We ask at which biaxial strain in the (0001) plane the volume per atom of Cd4HgTe5 (R3m) reaches 34.64 Å³, within 0.07 Å³, and answer this with Stillinger-Weber calculations in LAMMPS. No settings other than -1.6, -0.8, 0, +0.8 and +1.6 % were considered in the runs.

We begin at 0 %, where the calculation yields 33.92 Å³. The current value is too low, and the physics offers a clear guide here: stretching a crystal usually gives it more volume. Following this, the search turns to +0.8 %, where the value is 34.26 Å³.

The last two runs, joined by a straight line, point to roughly +1.69 %. At +1.6 %, the closest setting available, the value is 34.59 Å³. The value falls within the tolerance, and the search stops here, having used three runs.

For reference, all of these runs are collected in the following table in the order they were made.

```
strain (%)  volume per atom (Å³)
0                          33.92
0.8                        34.26
1.6                        34.59
```